In search of the right strain along [001] under uniaxial stress: the Drude plasma energy of YC2 (I4/mmm)

Calculations with PBEsol, performed in the unnamed code, are used to locate the strain along [001] under uniaxial stress at which YC2 (I4/mmm) has a Drude plasma energy of 7.184 eV, within 0.010 eV. Calculations are available only at the following settings: -3, -2, -1 and 0 %.

A first calculation at 0 % yields 7.038 eV.

Since the first run already used an extreme setting and its result came out too low, there was no choice about the direction of the next step. That step was -2 %, with a result of 7.149 eV.

The two latest results, joined by a straight line, suggest about -2.6 %. At -3 %, the closest available value, the calculation gives 7.216 eV.

The target of 7.184 eV lies between the results for -3 % and -2 %, two settings that sit next to each other, and both fall outside the tolerance. The better of them is -3 %, with 7.216 eV. Were a setting between them available, linear interpolation indicates it would lie near -2.5 %.

For reference, all of the runs discussed so far are collected in the following table, in the sequence in which they were made.

```
strain (%)  Drude plasma energy (eV)
0                              7.038
-2                             7.149
-3                             7.216
```